Adjusting thickness of a film with (11-20) faces to reach a target ionisation energy in Be3CdSeS3 (R3m)

The aim is to find the thickness of a film with (11-20) faces at which the ionisation energy of Be3CdSeS3 (R3m) reaches 5.64 eV, within 0.05 eV, using r2SCAN calculations in the unnamed plane-wave code. The available settings are 3.6, 5.4, 7.2 and 9 Å, and runs at settings in between are not possible.

Starting at 7.2 Å, the calculation gives 5.91 eV. As the value is above the target and the direction is not yet known, a run at 3.6 Å follows. The result is 6.71 eV.

The last change moved away from the target, and 9 Å, on the opposite side, gives 5.62 eV. With this result inside the tolerance, no further runs are needed.